### Selecting from crystals that contain niobium by Debye temperature

Calculations with PET-OMAD-S in UPET 0.3.1, done for one candidate at a time, are used to find which of 11 crystals that contain niobium has a Debye temperature of 412 K, within 10 K. From earlier calculations, the mean nearest-neighbour distance of every candidate is already known, as listed below.

\begin{tabular}{lrr}
\hline
candidate & structure & mean nearest-neighbour distance (Å) \\
\hline
TaNb3BiAsP2 & Pm & 2.57 \\
Nb2SiAs & P6\_3/mmc & 2.54 \\
Ta2Nb2TeC2S & Pmn2\_1 & 2.36 \\
Ta2NbW3C5 & P1 & 2.16 \\
Zr2Ti2NbN5 & Immm & 2.17 \\
Zr3Ta2Nb2N7 & R3m & 2.21 \\
TaNbTe5 & Pm & 2.68 \\
Nb4W5 & P-3m1 & 2.73 \\
Nb3W2 & Fmmm & 2.74 \\
Nb3CN2 & C2/m & 2.17 \\
Zr2Nb3N5 & R-3m & 2.21 \\
\hline
\end{tabular}

Since earlier results for crystals that contain niobium show a lower Debye temperature mostly where the mean nearest-neighbour distance is larger, the candidates are chosen with this in mind.

A first calculation, for Zr2Ti2NbN5, yields a Debye temperature of 664 K. The next candidate, Nb2SiAs, has a larger mean nearest-neighbour distance (2.54 Å), as the last result was too high. It gives 414 K. This is the crystal that was looked for, and the search ends here.